To find which of 12 films that contain barium has an electron affinity of 1.21 eV, within 0.07 eV, we run HSE06@PBE calculations in GPAW on one candidate at a time. The structures used here come from an earlier relaxation with PBE, a different method.

From earlier calculations we already know the band gap for each candidate:

```
candidate         crystal structure                    film  band gap (eV)
Ba3ZnP2S(110)                P4/mmm                   9.9 Å          1.157
Ba2SO(11-20)                   P3m1                   6.9 Å          2.998
Ba6SiGeI4(010)                 Fdd2                   3.6 Å          0.971
BaAg2SnSe4(001)                I222                   8.6 Å          1.834
Ba2AgSb(110)                Heusler                  11.8 Å          0.611
BaO(110)                  rock salt                  11.9 Å          2.837
BaTe(110)                 rock salt                  12.5 Å          1.975
Ba2SnO4(001)                 I4/mmm                   6.7 Å          3.597
BaSrF4(100)                  Pmn2_1                   4.0 Å          8.380
BaF2(111)                  fluorite                  10.8 Å          8.039
BaSr2CaO4(11-20)                  –  8 Å, Ca at the surface          3.266
BaAg2S2(11-20)                P-3m1                   6.6 Å          2.139
```

In earlier results for films that contain barium, the electron affinity mostly falls as the band gap rises, so a larger band gap points to a smaller electron affinity. This guides our choice.

The first candidate is BaSr2CaO4(11-20), with an electron affinity of 1.30 eV. This lies above the target. A crystal with a larger band gap comes next, namely Ba2SnO4(001) (3.597 eV), and the result is 1.24 eV. That matches 1.21 eV closely enough, and we have found our crystal.